# Finding the strain along [010] under uniaxial stress that gives Pd3P (Pnma) a target mean nearest-neighbour distance

The task is to find the strain along [010] under uniaxial stress at which Pd3P (Pnma) has a mean nearest-neighbour distance of 2.3158 Å, to within 0.0007 Å. The mean nearest-neighbour distance is calculated with r2SCAN in VASP. Keep in mind that the crystal can be computed at -1.6, -0.8, 0, +0.8 and +1.6 % only.

Starting at 0 %, we obtain 2.3213 Å.
This is too high, and a single run does not show which way to go, so a second run is made at +0.8 %. It gives 2.3187 Å.
A linear estimate based on the last two runs gives about +1.69 %. Running at the nearest setting, +1.6 %, yields 2.3155 Å.
No more runs are needed, since this result is within the tolerance of the target.